**The mean nearest-neighbour distance of crystals that contain bismuth: finding a suitable crystal**

Our task is to find, among 8 crystals that contain bismuth, a crystal whose mean nearest-neighbour distance equals 2.658 Å within 0.030 Å. Calculations with r2SCAN in VASP are carried out for one candidate at a time. We have at our disposal the mean atomic mass of each candidate, listed in the table below.

```
candidate     structure  mean atomic mass (u)
Na2SnBi5         I4/mmm                   151
Bi7Sb               R3m                   198
Bi2O3             P-4b2                    93
BiO2             rutile                    80
AlGaIn4Bi4P2       C222                   121
In4BiSbP2           R3m                   106
PtBi2         CdI2 type                   204
GeBi2Te2S2           Cm                   116
```

Since earlier results for crystals that contain bismuth show that a higher mean atomic mass mostly accompanies a larger mean nearest-neighbour distance, we let the mean atomic mass guide the choice.

For BiO2, the first candidate, the mean nearest-neighbour distance is found to be 2.224 Å. This is too low, so a crystal with a higher mean atomic mass is taken next: AlGaIn4Bi4P2, with a mean atomic mass of 121 u. It gives 2.682 Å. This meets the requirement, and the search is complete after two runs.